### Tuning the volume per atom of B2PN (R3m) by biaxial strain in the (0001) plane

To find the biaxial strain in the (0001) plane at which the volume per atom of B2PN (R3m) comes to 8.400 Å³ within 0.020 Å³, we ran PET-OMAD-S calculations in UPET. Calculations could be set up at -2.4, -1.6, -0.8 and 0 % and at no other settings.

At 0 %, the first calculation gave 8.674 Å³.

Because stretching a crystal usually gives it more volume and the last result was too high, the next setting followed directly: -0.8 %. Its run gave 8.560 Å³.

A straight line through the last two runs reached the target at about -1.92 %. The nearest available setting was -1.6 %, which gave 8.447 Å³.

The last step went the right way but not far enough, so the next run was at -2.4 %, further on. It gave 8.339 Å³.

Neither -2.4 % nor -1.6 % gave a result within the tolerance, although 8.400 Å³ lay between their results and no setting exists between them. The nearer one was -1.6 %, at 8.447 Å³. Interpolating linearly gave roughly -1.95 % for the target.